# Finding the biaxial strain in the (001) plane that gives TaNbN (Cm) a chosen in-plane stress

Using PBE in SIESTA, we search for the biaxial strain in the (001) plane at which the in-plane stress of TaNbN (Cm) comes to 6.8 GPa, allowing a deviation of 0.7 GPa. The setting must come from the list -1.6, -0.8, +0.8 and +1.6 %, as these are the only values at which a run is possible.

A first calculation at +0.8 % returns 3.4 GPa. The value so far is too low. Since more stretching needs more tensile stress, the next run moves to +1.6 %, which gives 6.8 GPa. The value falls within the tolerance, which concludes the search.